Of 13 crystals of two elements, one is sought whose volume per atom is 12.95 Å³, within 0.60 Å³. Runs use PBEsol in the unnamed code, one candidate after another.

The table lists the mean atomic mass of each candidate, which is already known.

\begin{tabular}{lr}
\hline
candidate & mean atomic mass (u) \\
\hline
Pd3Pt (Cu3Au type) & 128.6 \\
SiSn (P6\_3mc) & 73.4 \\
AlSb (Cmcm) & 74.4 \\
W3Mo (Fm-3m) & 161.9 \\
CdS (R3m) & 72.2 \\
GaN (wurtzite) & 41.9 \\
V2Mo (I4/mmm) & 65.9 \\
MoB (I4\_1/amd) & 53.4 \\
HgSe (zinc blende) & 139.8 \\
SiGe (P-6m2) & 50.4 \\
HgSe (P3\_221) & 139.8 \\
InN (rock salt) & 64.4 \\
SiGe (P6\_3mc) & 50.4 \\
\hline
\end{tabular}

For crystals of two elements, earlier results link a higher mean atomic mass with a larger volume per atom in most cases. That trend steers the choice of candidate. Starting with CdS, the result is 24.71 Å³. Too high. The next candidate should have a lower mean atomic mass, so GaN (41.9 u) is tried. It gives 11.37 Å³. Since the value is too low, MoB is chosen for its higher mean atomic mass of 53.4 u. Its result is 10.16 Å³. The result for MoB moved away from the target, against the rule of thumb. So mean atomic mass is not all that counts. The search continues. Since the value is too low, V2Mo is chosen for its higher mean atomic mass of 65.9 u. Its result is 13.64 Å³. Joining the last two points with a straight line gives a mean atomic mass near 63.4 u. InN, with 64.4 u, is nearest among the rest and gives 12.55 Å³. Having found the crystal that meets the target, the search stops after five runs.